## Mean nearest-neighbour distance of AlP (NiAs type) as a function of biaxial strain in the (0001) plane

The aim is to set the biaxial strain in the (0001) plane so that AlP (NiAs type) reaches a mean nearest-neighbour distance of 2.532 Å, to within 0.001 Å. Calculations with r2SCAN in the unnamed code are used for this. Runs are only possible at -0.5, 0, +0.5 and +1 %.

Run one, at -0.5 %, returns 2.513 Å. The result so far is too low. Physics gives a guide here: stretching a crystal usually moves its atoms apart. Following it, we choose 0 % and obtain 2.520 Å.

From the last two runs, a linear estimate gives roughly +0.86 %. The closest setting we can use is +1 %. There the value is 2.532 Å. That is close enough to 2.532 Å. The search stops after three runs.

The runs above are summarised in the table that follows, in the order in which they were made.

| strain (%) | mean nearest-neighbour distance (Å) |
|---|---|
| -0.5 | 2.513 |
| 0 | 2.520 |
| 1 | 2.532 |